The aim is to find the biaxial strain in the (001) plane at which the density of Ti2Sn3Se5S5 (Cm) reaches 4.87 g/cm³, within 0.01 g/cm³. Calculations with PET-OMat-S+D3(BJ) in UPET answer this. The set of possible settings was limited to 0, +1.5, +3 and +4.5 %.

A first calculation at +4.5 % returns 4.82 g/cm³. The result so far is too low. It is known that stretching a crystal usually lowers its density. The next run therefore uses +1.5 %. It gives 4.92 g/cm³. A linear estimate from the last two points puts the target near +3.0 %. We run at +3 %, the closest setting available. The result is 4.87 g/cm³. This value meets the target of 4.87 g/cm³ within the tolerance. The search is complete.